## The isotopically pure lattice thermal conductivity at 300 K of crystals of space group R-3m: a search for a set value

We search among 12 crystals of space group R-3m for one with an isotopically pure lattice thermal conductivity at 300 K of 6.0 W/(m K). A difference of 0.7 W/(m K) is allowed. Each candidate is calculated in turn with PBEsol in VASP. The table shows the transverse speed of sound for each candidate. These values come from earlier calculations.

| candidate | transverse speed of sound (km/s) |
|---|---|
| InCuO2 | 2.394 |
| RbBiSe2 | 1.821 |
| Mg2SeS | 3.727 |
| NaTlO2 | 2.302 |
| CsYSe2 | 2.147 |
| Li4BrN | 3.363 |
| TlBiTe2 | 1.596 |
| ZnSiN2 | 4.638 |
| NaSbN2 | 3.639 |
| CsLaTe2 | 1.656 |
| TlBiS2 | 1.806 |
| KYSe2 | 2.437 |

Earlier results for crystals of space group R-3m show a pattern. Those with a higher transverse speed of sound mostly have a higher isotopically pure lattice thermal conductivity at 300 K. We use this to choose the next candidate.

1. Our first choice is Li4BrN. The calculated isotopically pure lattice thermal conductivity at 300 K is 3.2 W/(m K).
2. The result is too low. A crystal with a higher transverse speed of sound should help. We choose Mg2SeS, at 3.727 km/s, and get 5.7 W/(m K).

The result is close enough to 6.0 W/(m K), and the search stops here.